For Si3Ge2SnC2 (Cm), we searched for the pressure yielding a mean nearest-neighbour distance of 2.071 Å within 0.002 Å, with each run calculated at the WC level in SIESTA. Runs can be carried out only at 0, 1.5, 3 and 6 GPa, with no intermediate settings.

At 1.5 GPa, the initial run returns 2.080 Å. It is known that pressure usually brings the atoms closer together. As the value reached so far is too high, the search moves to the side this points to, where 6 GPa gives 2.057 Å.

According to a linear estimate from the last two runs, the target is reached at about 3.3 GPa. At 3 GPa, the closest available setting, we find 2.072 Å. Since this is within the tolerance, the search is complete after three runs.

The table below lists all of the runs described above, in the order in which they were carried out.

```
pressure (GPa)  mean nearest-neighbour distance (Å)
1.5                                           2.080
6                                             2.057
3                                             2.072
```